This experiment searches 12 crystals of space group I4/mmm for an elastic constant C11 of 87.4 GPa, allowing 10.0 GPa either way. Each candidate is calculated separately with PET-OMat-S, using UPET 0.3.1.

Before the search starts, the mean nearest-neighbour distance of the candidates is already available from earlier calculations. The values are collected here.

```json
[
  {"candidate": "Fe2CoPt5", "mean nearest-neighbour distance (Å)": 2.72},
  {"candidate": "Ag4WO4", "mean nearest-neighbour distance (Å)": 2.13},
  {"candidate": "Cd4SnSe5", "mean nearest-neighbour distance (Å)": 2.86},
  {"candidate": "InSn3", "mean nearest-neighbour distance (Å)": 3.33},
  {"candidate": "V2W", "mean nearest-neighbour distance (Å)": 2.64},
  {"candidate": "Be12Pt", "mean nearest-neighbour distance (Å)": 2.15},
  {"candidate": "Ca", "mean nearest-neighbour distance (Å)": 3.80},
  {"candidate": "CdPb2Te2Se", "mean nearest-neighbour distance (Å)": 2.89},
  {"candidate": "ZrFe2Sn2", "mean nearest-neighbour distance (Å)": 2.71},
  {"candidate": "Ni3Ru2Si10", "mean nearest-neighbour distance (Å)": 2.38},
  {"candidate": "Mn2Co3Pt2", "mean nearest-neighbour distance (Å)": 2.48},
  {"candidate": "Nb2CrN3", "mean nearest-neighbour distance (Å)": 2.11}
]
```

Among crystals of space group I4/mmm, a larger mean nearest-neighbour distance has mostly gone together with a lower elastic constant C11 in earlier results. The search uses this as a guide.

1. We start with InSn3. Its elastic constant C11 comes out as 53.7 GPa.
2. The result lies below the target, which points to a smaller mean nearest-neighbour distance. The next candidate is CdPb2Te2Se, with 2.89 Å, and it gives 51.4 GPa.
3. The rule of thumb fails for CdPb2Te2Se, whose result moved away from the target. The mean nearest-neighbour distance is not all that counts, and further candidates are tried. Since the value is too low, the next crystal should have a smaller mean nearest-neighbour distance. The choice is Fe2CoPt5, at 2.72 Å, and it yields 347.2 GPa.
4. A linear estimate from the last two results places the target near a mean nearest-neighbour distance of 2.87 Å. The closest remaining candidate is Cd4SnSe5, with 2.86 Å, which yields 87.7 GPa.

That is within the tolerance, so this is the crystal the search was meant to find.